We searched for the biaxial strain in the (10-10) plane that brings the minimum optical phonon frequency of La2SO2 (P-3m1) to 106.0 cm⁻¹ within 0.5 cm⁻¹, using PBEsol in VASP. No setting other than -1.2, 0, +1.2 and +2.4 % can be run.

First result: 102.1 cm⁻¹, at +1.2 %. This falls short of the target, but a single run cannot show the direction. At +2.4 %, the second run yields 98.2 cm⁻¹. A linear estimate from the last two runs puts the target at about 0.0 %, so we run the closest setting, 0 %, and get 105.8 cm⁻¹. That is within tolerance, so no further run is needed. The search took three runs.